SnO2 (Fd-3m): strain along [110] under uniaxial stress required for a given volume per atom

The strain along [110] under uniaxial stress is sought at which SnO2 (Fd-3m) has a volume per atom of 14.601 Å³ (tolerance 0.010 Å³). Runs are done with r2SCAN in VASP. The search is confined to -3.6, -2.4, -1.2 and 0 %, since runs are possible at these settings only.

Starting at 0 %, the result is 14.906 Å³.
The result so far is too high, and stretching a crystal usually gives it more volume. On that basis the search continues with -2.4 %, which returns 14.709 Å³.
A straight line through the last two runs reaches the target at about -3.7 %. The nearest available setting, -3.6 %, gives 14.607 Å³.
That meets the target of 14.601 Å³ within the set tolerance, so no further runs are needed.

The following table records each of the runs above in the sequence in which they were made.

```
strain (%)	volume per atom (Å³)
0	14.906
-2.4	14.709
-3.6	14.607
```